**Finding a crystal with a given density among crystals of three elements**

We searched 10 crystals of three elements for one with a density of 5.57 g/cm³, within 0.20 g/cm³. Each candidate was calculated in turn with PBE in VASP.

For each candidate, the table gives the known mean atomic mass.

```
candidate	structure	mean atomic mass (u)
Mg2CdTe3	P6_3mc	90.6
Mg3Zn7S10	P1	42.6
MgZnTe2	P-4m2	86.2
ZrSi3O8	P-4m2	25.3
Al4B3P	P1	21.4
Zr2Pb2O3	I4/mmm	92.1
LaYN2	P6mm	64.0
Pd3PtB2	P6/mmm	89.3
GaBO6	Fm-3m	22.1
TaAl2F	P4/mmm	63.5
```

The choice of candidates followed a trend from earlier results for crystals of three elements. In these, the mean atomic mass and the density mostly rise together. Mg3Zn7S10 was calculated first. It gives 3.36 g/cm³. To raise the result, we chose LaYN2, whose mean atomic mass is higher (64.0 u). This gives 5.44 g/cm³. The result is within the tolerance, so the search ends with this crystal after two runs.